Here we ask which of 14 crystals of space group Pmm2 that contain arsenic comes within 0.01 mₑ of an effective electron mass of 0.15 mₑ. Calculations with PBE in GPAW are run for one candidate after another. Earlier calculations give us a starting point: the band gap of each candidate, shown in the table below.

```
candidate	band gap (eV)
CaMgAsBr	1.0
Al3AsP2	1.3
Ga3AlAs4	0.5
Al6Sb3As2P	0.6
Al4SbAs3	0.9
CaCdAsBr	1.1
Al4As3P	1.4
CaCdAsI	1.1
Al8AsP7	1.5
CaMgAsI	1.1
CaZnAsI	1.1
Al5GaAs6	1.4
Al3InAs2P2	1.2
Al2SbAs	0.7
```

Earlier results show that, for crystals of space group Pmm2 that contain arsenic, the effective electron mass is mostly larger where the band gap is larger. This is the rule we use to pick candidates.

We begin with Ga3AlAs4, which gives 0.03 mₑ. We are too low, which points to a crystal with a larger band gap. With 0.9 eV, Al4SbAs3 fits, and it gives 0.16 mₑ. This crystal matches the target of 0.15 mₑ, so the search ends after two runs.